**AlIr (CsCl type): finding the pressure that gives a target volume per atom**

The aim is to find the pressure at which the volume per atom of AlIr (CsCl type) reaches 13.047 Å³, within 0.020 Å³. Calculations with r2SCAN in VASP 6.6.1 are used to answer this. Only the settings 0, 2.5, 5 and 7.5 GPa were available for the runs.

We start at 5 GPa, where the calculation yields 13.168 Å³. At this point the result is too high. It is known that pressure lowers the volume per atom. This points the search toward 7.5 GPa, where the value is 13.051 Å³. Since this falls within the tolerance, the search is finished.